Among 15 films that contain cadmium, I look for one with an ionisation energy of 5.779 eV, within 0.060 eV, calculating one candidate at a time with PBEsol in the unnamed code. Here is the mean nearest-neighbour distance for each candidate, as known from earlier calculations.

```json
[
  {"candidate": "CdPbSeS(11-20)", "crystal structure": "R3m", "film": "8.3 Å", "mean nearest-neighbour distance (Å)": 2.592},
  {"candidate": "CdPb3Te4(11-20)", "crystal structure": "R-3m", "film": "4.5 Å", "mean nearest-neighbour distance (Å)": 2.939},
  {"candidate": "CdPb4Te5(110)", "crystal structure": "I4/m", "film": "7.1 Å", "mean nearest-neighbour distance (Å)": 2.934},
  {"candidate": "ZnCdTe2(010)", "crystal structure": "Cm", "film": "8.8 Å", "mean nearest-neighbour distance (Å)": 2.639},
  {"candidate": "ZnCd2Te3(100)", "crystal structure": "Imm2", "film": "6.7 Å", "mean nearest-neighbour distance (Å)": 2.660},
  {"candidate": "HgCdTe2(11-20)", "crystal structure": "P3m1", "film": "9.2 Å", "mean nearest-neighbour distance (Å)": 2.761},
  {"candidate": "CdHgTeS(11-20)", "crystal structure": "R3m", "film": "6.5 Å", "mean nearest-neighbour distance (Å)": 2.559},
  {"candidate": "MgCdO2(10-10)", "crystal structure": "R-3m", "film": "3.6 Å", "mean nearest-neighbour distance (Å)": 2.081},
  {"candidate": "ZnCdO2(11-20)", "crystal structure": "P3m1", "film": "10.1 Å", "mean nearest-neighbour distance (Å)": 1.980},
  {"candidate": "Mg2ZnCdSe4(100)", "crystal structure": "I-42m", "film": "11.8 Å", "mean nearest-neighbour distance (Å)": 2.447},
  {"candidate": "CsCd4As3(11-20)", "crystal structure": "R-3m", "film": "4.5 Å", "mean nearest-neighbour distance (Å)": 2.720},
  {"candidate": "Zn2Cd2TeS3(11-20)", "crystal structure": "P3m1", "film": "10.1 Å", "mean nearest-neighbour distance (Å)": 2.393},
  {"candidate": "Cd3SeS2(100)", "crystal structure": "Imm2", "film": "6.3 Å", "mean nearest-neighbour distance (Å)": 2.490},
  {"candidate": "Cd5Te3Se2(100)", "crystal structure": "I-4m2", "film": "6.7 Å", "mean nearest-neighbour distance (Å)": 2.671},
  {"candidate": "Cd4Se3S(010)", "crystal structure": "Cm", "film": "4.3 Å", "mean nearest-neighbour distance (Å)": 2.505}
]
```

Among films that contain cadmium, a larger mean nearest-neighbour distance mostly goes with a lower ionisation energy, according to earlier results. That guides which candidate I try.

I start with ZnCd2Te3(100), which gives 5.234 eV. The value is too low. Next is Zn2Cd2TeS3(11-20), with a smaller mean nearest-neighbour distance of 2.393 Å, and it gives 5.161 eV. Zn2Cd2TeS3(11-20) goes the wrong way, contrary to the rule of thumb. The mean nearest-neighbour distance alone does not decide the result. Since the result lies below the target, I pick MgCdO2(10-10), whose mean nearest-neighbour distance is smaller at 2.081 Å. It gives 4.990 eV. The result for MgCdO2(10-10) moves away from the target, against the rule of thumb, so the mean nearest-neighbour distance is not all that counts. Since the result lies below the target, I pick ZnCdO2(11-20), whose mean nearest-neighbour distance is smaller at 1.980 Å. It gives 5.766 eV. It falls within the tolerance, so this crystal is the one, found after four runs.